The question is which biaxial strain in the (110) plane brings the density of CsCl (CsCl type) to 3.77 g/cm³, within 0.01 g/cm³. Each run uses PBE in Quantum ESPRESSO. The search is limited to runs at -0.75, 0, +0.75 and +1.5 %.

A first calculation at +1.5 % yields 3.71 g/cm³.

So far the result is too low, and stretching a crystal usually lowers its density. The search therefore moves to 0 %: 3.77 g/cm³. That is close enough to 3.77 g/cm³, within tolerance, so no further run is made.